### Which of the crystals of space group R-3m has the phonon-limited resistivity at 300 K we want

Out of 10 crystals of space group R-3m, we look for one with a phonon-limited resistivity at 300 K of 17.9 μΩ cm, within 2.0 μΩ cm, and compute the phonon-limited resistivity at 300 K one candidate at a time with PBEsol in the unnamed code. Earlier calculations tell us the Drude plasma energy of all the candidates. Let us write them down.

```
candidate  Drude plasma energy (eV)
Ag2Sn                         7.960
Ta2Al3Ni                      3.467
TiTaC2                        6.199
Ag2Au                         8.479
NiRu                          7.551
CaGe2                         2.247
AuPt                          6.908
ZrNbC2                        5.551
Nb2AlN                        3.413
ScZrN2                        6.560
```

Here the Drude plasma energy helps us. For crystals of space group R-3m, earlier results show that a higher Drude plasma energy mostly means a lower phonon-limited resistivity at 300 K, so we pick candidates accordingly.

We try NiRu first and find 10.5 μΩ cm.

Too low. We move to a lower Drude plasma energy and take AuPt, whose Drude plasma energy is 6.908 eV. It gives 3.9 μΩ cm.

With AuPt, we move further from the target instead of closer. So Drude plasma energy doesn't decide everything, and we go on. Since we're below the target, we try TiTaC2, with its lower Drude plasma energy of 6.199 eV. It gives 14.0 μΩ cm.

A straight line through the last two results puts the target at a Drude plasma energy of about 5.925 eV. Of the crystals left, ZrNbC2 comes nearest, at 5.551 eV, and gives 19.0 μΩ cm.

That is the one we want, so we stop the search after four runs.